Finding the share of Mo replaced by W at which Mo (bcc) reaches the wanted entropy at 298 K

Using PET-OMAD-S in UPET 0.3.1, we search for the share of Mo replaced by W at which the entropy at 298 K of Mo (bcc) equals 30.2 J/(K·mol of atoms) within 0.2 J/(K·mol of atoms). Calculations can be run at 0, 25, 50, 75 and 100 % and at no other settings.

At 0 %, the first run gives 29.0 J/(K·mol of atoms). Since the first run, at an extreme setting, came out too low, settings on only one side are left. Next: 25 %, giving 30.1 J/(K·mol of atoms). This is close enough to the target, and the search ends after two runs.